## Finding the strain along [0001] under uniaxial stress that gives CdZnS2 (P3m1) a wanted minimum direct gap

The question is which strain along [0001] under uniaxial stress gives CdZnS2 (P3m1) a minimum direct gap of 1.37 eV, to within 0.01 eV, and it is answered by PBE calculations in GPAW. Calculations are available only at -3.6, -2.4, -1.2 and 0 %, so the answer has to be chosen from among these settings.

Starting at 0 %, the result is 1.32 eV.
We started at one end of the available settings, and the value there is too low. Only the settings on the opposite side can help, so the next run uses −2.4 % and yields 1.41 eV.
Taking the last two runs as points on a straight line puts the target at roughly −1.3 %. Running at −1.2 %, as near to that as the settings allow, gives 1.37 eV.
That is close enough to the target, and the search is complete after three runs.